I want to find which of the 11 crystals of three elements reaches a shear modulus of 20 GPa, within 3 GPa. To answer this I calculate one candidate at a time with SevenNet-0+D3(BJ) in SevenNet.

For each candidate, the mean nearest-neighbour distance is known from earlier calculations:

| candidate | mean nearest-neighbour distance (Å) |
|---|---|
| Si3SnO8 (P2) | 1.7867 |
| AlInO3 (Cm) | 1.9021 |
| ZrPdGe (half-Heusler) | 2.6438 |
| CuInS2 (Ama2) | 2.3223 |
| Sr2I2O (Cmmm) | 2.8854 |
| Ru4SiGe3 (R3) | 2.4331 |
| Sc3InO6 (Pc) | 2.0867 |
| NaLi7F8 (Fm-3m) | 2.0176 |
| Al3InO6 (R3) | 1.8985 |
| GaInN2 (P3m1) | 2.0038 |
| Sb4Te5Se (Cm) | 2.9740 |

Earlier results for crystals of three elements show that those with a larger mean nearest-neighbour distance mostly have a lower shear modulus. This relation guides the choice among the candidates.

I began with NaLi7F8. Its shear modulus comes out as 40 GPa. That is too high, so the next candidate should have a larger mean nearest-neighbour distance. I chose Sc3InO6, whose mean nearest-neighbour distance is 2.0867 Å. It gives 75 GPa. With Sc3InO6 the result moved away from the target. So mean nearest-neighbour distance alone does not settle it, and I continue. Since the result is above the target, I picked a crystal with a larger mean nearest-neighbour distance: ZrPdGe, at 2.6438 Å. It gives 18 GPa. This crystal meets the criterion, so I stopped after three runs.